Which of 9 crystals of space group Fmmm has a maximum zone-centre phonon frequency without LO shift of 432.1 cm⁻¹, within 10.0 cm⁻¹? I calculate the maximum zone-centre phonon frequency without LO shift one candidate at a time with SevenNet-l3i5 in SevenNet 0.13.0.

I start from the volumes per atom of the candidates, which earlier calculations provide:

```
candidate  volume per atom (Å³)
Ta2VSi6                   14.13
CoNiB                      8.75
WMo2                      16.01
VMo2Si6                   13.38
NbReB                     12.68
TaW6                      16.44
Ta3Mo2                    17.28
HfTaSi                    17.38
TiMo6                     15.95
```

Earlier results for crystals of space group Fmmm show that those with a larger volume per atom mostly have a lower maximum zone-centre phonon frequency without LO shift. I use this to guide the choice. Starting with WMo2, I obtain 218.9 cm⁻¹. The result is below the target. Next is NbReB, whose volume per atom is smaller at 12.68 Å³. It gives 579.9 cm⁻¹. A straight line through the last two results puts the target at a volume per atom of about 14.04 Å³. Of those left, Ta2VSi6 comes nearest (14.13 Å³), and it gives 429.2 cm⁻¹. That puts it within the tolerance of the target, so this is the crystal sought, found after three runs.